## Searching crystals of space group P6_3mc for a target band gap

I searched 13 crystals of space group P6_3mc for a band gap of 8.16 eV, allowing 0.10 eV either way, calculating one candidate at a time with HSE06@PBE in GPAW. The geometries were relaxed with LDA in a separate step before I ran these calculations. Each candidate is listed below with its mean atomic mass, known in advance.

| candidate | mean atomic mass (u) |
|---|---|
| NaSnP | 58 |
| NaMgP | 26 |
| Mg2ZnO3 | 27 |
| GaIn3N4 | 59 |
| SiC | 20 |
| Al2GaN3 | 28 |
| MgS | 28 |
| ZnS | 49 |
| SnC | 65 |
| CdS | 72 |
| K5AuBiP | 79 |
| H4NF | 6 |
| MgZnSe2 | 62 |

Among crystals of space group P6_3mc, the earlier calculations mostly pair a higher mean atomic mass with a smaller band gap. I applied this rule only to crystals of space group P6_3mc when choosing the next candidate.

For the first candidate, K5AuBiP, I obtained 1.10 eV.

To bring the value up, I turned to a crystal with a lower mean atomic mass. That was H4NF, at 6 u, which gave 8.14 eV.

That matches the target of 8.16 eV within the tolerance, which makes this crystal the one sought. The search took two runs.